There are 14 crystals that contain gadolinium to choose from. The target is a maximum zone-centre phonon frequency without LO shift of 751.9 cm⁻¹, with a tolerance of 20.0 cm⁻¹. The candidates are calculated one after another with SevenNet-l3i5 in SevenNet.

Earlier calculations provide the mean nearest-neighbour distance of all candidates. These values are listed below.

```
candidate  structure  mean nearest-neighbour distance (Å)
GdNbSe4         C2/c                               2.5936
GdGa3O6           R3                               1.9907
GdFeCoGe2      I-4m2                               2.4963
GdNbS4          C2/c                               2.4477
Gd2SeO          R-3m                               2.6176
Gd2PSe          R-3m                               2.8660
GdN        rock salt                               2.4942
Gd2TiAlO6     P4/mmm                               2.0428
Gd2TiAlO6      Fm-3m                               2.0369
Gd2SeS          R-3m                               2.8266
GdGaO3           R3c                               2.0345
GdInO3          C2/m                               2.1725
Gd2I2NCl       P-4m2                               2.8932
GdAlO3          C2/m                               1.9902
```

Earlier results for crystals that contain gadolinium show a trend. Those with a larger mean nearest-neighbour distance mostly have a lower maximum zone-centre phonon frequency without LO shift. We use this to guide the choice.

The first crystal to be calculated is GdInO3. It gives 608.3 cm⁻¹.

This is too low. The next choice is GdAlO3, which has a smaller mean nearest-neighbour distance of 1.9902 Å. Its result is 758.2 cm⁻¹.

The target of 751.9 cm⁻¹ is met within the tolerance. The search over crystals took two runs.